On the biaxial strain in the (010) plane required for a prescribed volume per atom of CaZn3O4 (Amm2)

For CaZn3O4 (Amm2), the biaxial strain in the (010) plane is sought that yields a volume per atom of 13.454 Å³, with a tolerance of 0.020 Å³. Answers are obtained from r2SCAN calculations carried out with VASP. In the present work, only the settings -2, -1, 0, +1 and +2 % were accessible to calculation.

A first calculation is made at 0 %, giving 13.705 Å³. The value obtained so far is too high. Since stretching a crystal usually gives it more volume, the next run used −1 %, which gave 13.585 Å³.

The straight line through the preceding two runs meets the target at roughly −2.1 %. At the nearest available setting, −2 %, the result is 13.459 Å³. This value lies within the tolerance, and the search therefore ends after three runs.